For ReB2 (P6_3/mmc), the strain along [1-100] under uniaxial stress is varied until the transverse strain is within 0.030 % of 0.332 %. All runs use PBEsol in VASP. The data set contains runs at -2, -1, +1 and +2 % and at no other settings.

The first run, at +1 %, gives -0.167 %. Value so far: too low. Physically, a crystal that is stretched in one direction usually shrinks across it. The search therefore moves to -1 %, with the result 0.166 %. The last two runs, joined by a straight line, give an estimate of -2.0 %. At -2 %, the nearest setting available, the result is 0.339 %. This is within the tolerance, and the search ends.